Control of the minimum direct gap of AlIn4P5 (Cm) by the strain along [010] under uniaxial stress

We ask at which strain along [010] under uniaxial stress the minimum direct gap of AlIn4P5 (Cm) reaches 0.892 eV within 0.004 eV, and answer this with PBEsol calculations in VASP. We compute this quantity only at -2.25, -1.5, -0.75 and 0 %.

The first run, at 0 %, gives 0.980 eV. The search starts at one end of the range, where the value turns out too high. The remaining settings all lie on one side, and the run with -0.75 % returns 0.956 eV. Drawing a straight line through the two latest results places the target at about -2.75 %. At the nearest setting, -2.25 %, we find 0.895 eV. With this value inside the tolerance around the target of 0.892 eV, the search concludes.

For reference, the table below gives each run in chronological order.

```
strain (%)  minimum direct gap (eV)
0                             0.980
-0.75                         0.956
-2.25                         0.895
```